### The lattice parameter a of BaGeO3 (cubic perovskite) as a function of pressure

To determine the pressure that gives BaGeO3 (cubic perovskite) a lattice parameter a of 3.865 Å (within 0.003 Å), I performed calculations with r2SCAN in VASP 6.6.1. Calculations are available only at the following settings: 0, 2, 4 and 8 GPa.

At 0 GPa, the starting point, the result is 3.921 Å. The search has so far produced a value that is too high. As pressure usually shortens the lattice parameters, the setting to try next is 4 GPa. Its result is 3.890 Å. The straight line through the previous two results meets the target near 7.2 GPa. I chose 8 GPa as the closest setting and obtained 3.865 Å. That is close enough to 3.865 Å, and the search is complete.

All of the runs discussed so far appear in the table that follows, in the order in which I performed them.

| pressure (GPa) | a (Å) |
|---|---|
| 0 | 3.921 |
| 4 | 3.890 |
| 8 | 3.865 |